Finding the pressure that gives In5Bi3 (I4/mcm) the wanted density

Calculations with VASP 6.6.1 at the r2SCAN level are employed to determine the pressure at which the density of In5Bi3 (I4/mcm) equals 8.962 g/cm³ within 0.030 g/cm³. It should be kept in mind that the available settings are limited to 0, 1, 2 and 4 GPa.

The first run, at 0 GPa, gives 8.617 g/cm³. The result so far was too low, and since pressure raises the density, the next run used 1 GPa, which gave 8.806 g/cm³. Drawing a straight line through the last two points suggests roughly 1.8 GPa, so the run is made at the nearest setting, 2 GPa, which yields 8.983 g/cm³. The result is therefore close enough to the target, and the search concluded after three runs.

The runs described above are collected in the following table in the order in which they were carried out.

```
pressure (GPa)  density (g/cm³)
0                         8.617
1                         8.806
2                         8.983
```